At which biaxial strain in the (100) plane does the volume per atom of Pt2Si (I4/mmm) reach 15.663 Å³, within 0.020 Å³? Calculations with PBEsol in SIESTA 5.4.2 answer this. Calculations are available only at 0, +1.2, +2.4 and +3.6 %.

A first run at 0 % yields 15.441 Å³. +1.2 % comes next and gives 15.572 Å³. It was chosen because the value so far is too low and stretching a crystal usually gives it more volume. Through the last two results, a straight line meets the target at about +2.0 %, so the next run is at +2.4 %. It gives 15.668 Å³. This is within the tolerance, so the search ends after three runs.